The aim is to find the biaxial strain in the (001) plane at which the density of Y3ScCu4 (Im-3m) reaches 6.02 g/cm³, to within 0.02 g/cm³. This is determined from calculations with PET-MAD-S 1.6 in UPET. The settings open to calculation are limited to -3, -1.5, 0, +1.5 and +3 %.

At 0 %, the first calculation gives 5.92 g/cm³. At this stage the result is too low. It is known that stretching a crystal usually lowers its density, so the search moved to −1.5 %, which gave 6.02 g/cm³. As this is within the tolerance around the target, the search ends.